One at a time, candidates from 12 crystals of space group P4/mbm are calculated with PBEsol in GPAW 26.7.0 until one shows a density of states near the Fermi level of 0.73 states/eV per atom, within 0.03 states/eV per atom. The search can draw on the mean atomic mass of each candidate, already known and given in the table below.

\begin{tabular}{lr}
\hline
candidate & mean atomic mass (u) \\
\hline
V3B2 & 35 \\
Hf3Si2 & 118 \\
YB2C2 & 27 \\
Y3Au2 & 132 \\
LuB2C2 & 44 \\
Ga2Mo3 & 85 \\
Sc2Ni2Sn & 65 \\
Hf3Ga2 & 135 \\
SrRuO3 & 47 \\
Nb3B2 & 60 \\
Zr2InCo2 & 83 \\
Y2AgGe2 & 86 \\
\hline
\end{tabular}

Since earlier results for crystals of space group P4/mbm mostly pair a higher mean atomic mass with a higher density of states near the Fermi level, the candidates are chosen accordingly.

Nb3B2 is taken first, with a result of 0.27 states/eV per atom. The result is too low. The next candidate therefore has a higher mean atomic mass: Y3Au2, at 132 u, which gives 1.23 states/eV per atom. By a linear estimate, a mean atomic mass of about 94 u should meet the target. Among the remaining crystals, Y2AgGe2 lies nearest with 86 u. Its result is 0.50 states/eV per atom. Too low a result calls for a higher mean atomic mass. The choice falls on Hf3Si2, whose mean atomic mass is 118 u, and it gives 0.71 states/eV per atom. With this result the search is complete after four runs, and this crystal is the one sought.